## Crystals of four elements with a desired transverse speed of sound

PET-OMat-S calculations in UPET 0.3.1, one candidate at a time, are used to find which of 12 crystals of four elements reaches a transverse speed of sound of 1.4 km/s within 0.1 km/s. Earlier calculations give the volume per atom of each candidate:

```
candidate     structure  volume per atom (Å³)
Al3GaB2N6          P31m                   9.1
Li2NiCuO4         I-4m2                   8.7
Sr3Ca5In2Bi2       Fmm2                  36.9
FeCoRuGe          F-43m                  12.8
MnFe2Ni5Pd4        P4mm                  12.8
ZrHfTiN3           I4mm                  11.3
Hf3Ti2CrN6           Pm                  10.6
AlGaSbAs             Cm                  26.7
ZrHf2Sn3N8         C2/m                  13.6
Sc5ZrGaTe2         Amm2                  22.6
ZrTa5NiGe2         Amm2                  17.2
Hg4TeSe2S        P4/mmm                  25.3
```

Earlier results for crystals of four elements show that a larger volume per atom mostly goes with a lower transverse speed of sound, which guides the choice.

First, ZrHf2Sn3N8 is calculated: 3.4 km/s.

Since the value lies above the target, we turn to Hg4TeSe2S, whose volume per atom is larger at 25.3 Å³. It gives 1.4 km/s.

This crystal is the one sought, and the search ends.